Choice of the biaxial strain in the (0001) plane for a prescribed density of Al2O3 (R-3c)

At which biaxial strain in the (0001) plane does Al2O3 (R-3c) attain a density of 3.885 g/cm³ (tolerance 0.009 g/cm³)? This is addressed with PBEsol calculations performed in VASP. Calculations are available only at the following settings: 0, +0.75, +1.5 and +2.25 %.

An initial run at 0 % gives 3.954 g/cm³. The result so far is too high. Given that stretching a crystal usually lowers its density, +1.5 % is chosen next and yields 3.867 g/cm³. The results at 0 % and +1.5 % bracket the target. A run at +0.75 %, between them, yields 3.910 g/cm³. The search ends without a match. Adjacent settings +0.75 % and +1.5 % bracket the target of 3.885 g/cm³, yet both results fall outside the tolerance. The nearest result is 3.867 g/cm³, from +1.5 %, and a straight line between the two reaches the target near +1.19 %.